The aim is to find the biaxial strain in the (0001) plane at which TiMoN2 (P-6m2) has a Fermi velocity of 2.127 ×10⁵ m/s, to within 0.005 ×10⁵ m/s. Calculations were carried out with LDA in CP2K. Results can be obtained at -0.8, 0, +0.8 and +1.6 %, but not at intermediate or further settings.

A first calculation at +0.8 % gives a value of 2.094 ×10⁵ m/s. Being below the target, the first value does not by itself indicate how to proceed, so +1.6 % is tried next and gives 2.052 ×10⁵ m/s. Fitting a straight line to the two most recent points suggests about +0.17 %. The closest setting that can be used is 0 %, where the result is 2.125 ×10⁵ m/s. The result is within the tolerance, so no further runs are needed. The search required three runs in total.